The goal is to find, among 13 crystals that contain germanium, a crystal whose band gap is 1.892 eV to within 0.100 eV. The band gap was computed with PBE0 in PySCF, candidate by candidate. Before these calculations, the structures had been relaxed with r2SCAN, which is another method. These are the candidates, along with their mean atomic mass, which is already known:

| candidate | structure | mean atomic mass (u) |
|---|---|---|
| SiGe3 | P-4m2 | 61.49 |
| Si7Ge | Amm2 | 33.65 |
| Si3Ge | Fmm2 | 39.22 |
| Ge3SnS4 | C2/m | 58.10 |
| Si7Ge | P-43m | 33.65 |
| SiGe | Ama2 | 50.36 |
| SiGe | P-6m2 | 50.36 |
| GeSnO4 | F-43m | 42.56 |
| SiGe2Sn | Cm | 73.01 |
| Sc2GeTe4 | I-4m2 | 96.13 |
| Si3Ge | P-4m2 | 39.22 |
| BaAg2GeS4 | I-42m | 69.24 |
| GeCO4 | F-43m | 24.77 |

The earlier results for crystals that contain germanium point to a trend: a higher mean atomic mass mostly goes along with a smaller band gap. That's what guides the choice here.

1. Ge3SnS4 comes first, at 0.189 eV.
2. That's too low, so next is a crystal with a lower mean atomic mass: Si3Ge (P-4m2), at 39.22 u. It gives 1.746 eV.
3. Too low means going to a lower mean atomic mass. For Si7Ge (Amm2) (mean atomic mass 33.65 u) the result is 1.881 eV.

It's within the tolerance, so this is the one. Total: three runs.